Cs2GeSnI6 (P4/m): mean nearest-neighbour distance as controlled by strain along [100] under uniaxial stress

Target: a mean nearest-neighbour distance of 3.1599 Å ± 0.0005 Å for Cs2GeSnI6 (P4/m). The setting varied is strain along [100] under uniaxial stress, and each run is a PBEsol calculation in VASP. The available settings are limited to -3, -2, -1 and 0 %.

At 0 %, the starting point, the result is 3.1633 Å. The current value is too high, and stretching a crystal usually moves its atoms apart. The search therefore continued with −1 %, which produced 3.1600 Å. The result falls within the tolerance, which completes the search.